Calculations with PBE in GPAW 26.7.0 are used to find the pressure at which NbB2 (P6/mmm) has a density of 6.96 g/cm³. A deviation of up to 0.01 g/cm³ is accepted. Runs can only be done at 0, 2, 4 and 6 GPa.

The search starts at 0 GPa. The result is 6.86 g/cm³. So far the result is too low. It is known that pressure raises the density. This points to 2 GPa as the next setting, which gives 6.91 g/cm³.

A straight line through the last two runs reaches the target at about 4.0 GPa. The nearest available setting is 4 GPa, which gives 6.96 g/cm³. That lies within the tolerance around the target of 6.96 g/cm³. The search stops here.